A screen of crystals of space group Imma that contain tin for a chosen density

We search 9 crystals of space group Imma that contain tin for one with a density of 6.67 g/cm³ to within 0.09 g/cm³. Candidates are calculated one after another using PET-OMat-S in UPET.

The table below lists the known mean atomic mass of every candidate.

| candidate | mean atomic mass (u) |
|---|---|
| TiSnSe4 | 80.4 |
| HfSnS4 | 70.9 |
| MgSnO2 | 43.8 |
| Fe2RuSn3 | 94.8 |
| Sn | 118.7 |
| Sn2SeS | 87.1 |
| YZnSn | 91.0 |
| Cd2SnO4 | 58.2 |
| ZnSnO2 | 54.0 |

Earlier results for crystals of space group Imma that contain tin show that those with a higher mean atomic mass mostly have a higher density. This tendency guides the choice among the candidates.

1. The search begins with Sn2SeS. Its density is 5.48 g/cm³.
2. Since the result is too low, the next candidate should have a higher mean atomic mass. We choose Sn, with 118.7 u, and obtain 6.92 g/cm³.
3. This is too high, so a crystal with a lower mean atomic mass comes next: Fe2RuSn3, whose mean atomic mass is 94.8 u. It gives 8.43 g/cm³.
4. The result for Fe2RuSn3 moved away from the target, against the rule of thumb, so the mean atomic mass is not all that counts. The search continues. With the result above the target, we continue with YZnSn, whose mean atomic mass is lower at 91.0 u. It gives 6.65 g/cm³.

No further crystals need to be examined, since this one meets the target within the tolerance.